The task is to find which of 14 films that contain magnesium has a band gap of 3.22 eV, within 0.10 eV. The band gap is calculated for one candidate at a time with PBEsol in Quantum ESPRESSO 7.5. The candidates and their mean nearest-neighbour distance, known from earlier calculations, are as follows.

```
candidate         crystal structure                     film  mean nearest-neighbour distance (Å)
Mg2Ge3O8(100)                  C2/m                    4.9 Å                                1.882
Mg3Cu5(010)                    Amm2                   17.9 Å                                2.543
MgPb(100)                      Pmma                    8.0 Å                                3.173
MgZn2P2(11-20)                P-3m1                    3.9 Å                                2.391
MgAl(001)                     Fd-3m                   10.6 Å                                2.859
MgGaN(100)                   P4/nmm                    6.3 Å                                1.914
MgSnO2(010)                  P2_1/m                    5.3 Å                                2.014
MgCo2O3(001)                      –  12 Å, Mg at the surface                                2.049
MgSiO3(100)                    C2/m                   15.5 Å                                1.774
MgCd4Te3Se2(100)              I-4m2                    4.5 Å                                2.646
MgV2O6(110)                    C2/m                    6.5 Å                                1.714
MgTiO3(11-20)                   R-3                   10.1 Å                                1.884
CaMgSi(001)                    Pnma                    8.2 Å                                2.751
MgTiBi2O6(11-20)                R-3                   11.3 Å                                2.012
```

Within films that contain magnesium, earlier results associate a larger mean nearest-neighbour distance mostly with a smaller band gap, which guides the choice.

The first candidate is MgPb(100), with a calculated band gap of 0.00 eV. Since the value falls short of the target, the search moves to a smaller mean nearest-neighbour distance and takes MgCo2O3(001) (2.049 Å). Its result is 0.00 eV. With the value too low, the next choice is MgSiO3(100), whose mean nearest-neighbour distance of 1.774 Å is smaller. The calculation gives 3.31 eV. This meets the target within the tolerance, and the crystal sought is thus identified.